This search covered 9 crystals that contain aluminium and sought a maximum zone-centre phonon frequency without LO shift of 700.34 cm⁻¹, within 20.00 cm⁻¹. Each candidate was calculated individually with MACE-MPA-0 using MACE. Earlier calculations had provided the bulk modulus for every candidate, as summarised in the following table.

\begin{tabular}{lr}
\hline
candidate & bulk modulus (GPa) \\
\hline
Nb4AlCdC2 (P-6m2) & 140.27 \\
Ti2AlCuO6 (R3) & 189.46 \\
AlIn2RuO6 (R-3) & 149.92 \\
AlCoCu2 (P4mm) & 152.41 \\
Al2NiB6 (C2/m) & 223.96 \\
Lu2YAlO6 (R32) & 125.58 \\
Al2SbAs (Pmn2\_1) & 61.97 \\
Al2TeS (P4/mmm) & 48.86 \\
Al2NiRu (Heusler) & 196.51 \\
\hline
\end{tabular}

Among crystals that contain aluminium, a higher bulk modulus had mostly gone with a higher maximum zone-centre phonon frequency without LO shift in earlier results, and this was used to select the next candidate.

For Al2NiRu, calculated first, the maximum zone-centre phonon frequency without LO shift came out as 332.20 cm⁻¹.

This result was too low, so a crystal with a higher bulk modulus was taken next: Al2NiB6, with 223.96 GPa, gave 703.62 cm⁻¹.

This crystal was therefore identified as the one sought, and the search ended after two runs.